Goal of this search: a maximum zone-centre phonon frequency without LO shift of 269.2 cm⁻¹ for ZnNiSn2 (P-3m1), with a tolerance of 2.0 cm⁻¹. The setting varied is pressure. Calculations use LDA in CP2K 2026.2. We may pick from 0, 2.5, 5 and 7.5 GPa. No other setting can be run.

We start at 0 GPa. The result is 241.3 cm⁻¹. The first run used the setting at one end of the range. Its result was too low. Only settings on one side remain, so 2.5 GPa comes next. It gives 255.8 cm⁻¹.

The linear estimate from the last two runs is 4.8 GPa. Nearest to that is 5 GPa, which gives 268.9 cm⁻¹. This is within the tolerance. The search ends.